Worked example: finding the biaxial strain in the (10-10) plane at which CuCSN (P6_3mc) reaches a chosen volume per atom

Here is a search problem. For CuCSN (P6_3mc), at which biaxial strain in the (10-10) plane does the volume per atom come to 16.73 Å³ within 0.01 Å³? The runs use PBEsol in the unnamed plane-wave code. Only the settings -1, -0.5, 0, +0.5 and +1 % are open to us, so we work with these.

As a starting point we take 0 %, which gives 16.60 Å³. With the result too low, we use a piece of physics: stretching a crystal usually gives it more volume. That puts the next setting at +0.5 %, and the calculation gives 16.67 Å³. From the last two results, a straight line suggests about +0.93 %. So we try +1 %, the nearest available setting. The result is 16.73 Å³. That is close enough to the target of 16.73 Å³, and we can stop.